The pressure required for the longitudinal speed of sound of Rh (fcc) to reach 6.808 km/s, within a tolerance of 0.060 km/s, is located by a series of PET-OMAD-S runs in UPET 0.3.1. The accessible settings were limited to 0, 5, 10, 15 and 20 GPa, and no intermediate values were considered.

The search is started at 20 GPa, where 7.220 km/s is obtained. The value from the first run at an extreme setting was found to be too high, which left settings on one side only. 10 GPa was taken next and gave 6.925 km/s. A straight line through the last two runs reaches the target at about 6.0 GPa. The nearest available setting, 5 GPa, gives 6.617 km/s. No setting meets the tolerance. The neighbouring settings 5 GPa and 10 GPa give results either side of the target of 6.808 km/s, but neither lies close enough. The nearer is 10 GPa, with 6.925 km/s, and a straight line between the two results reaches 6.808 km/s at about 8.1 GPa.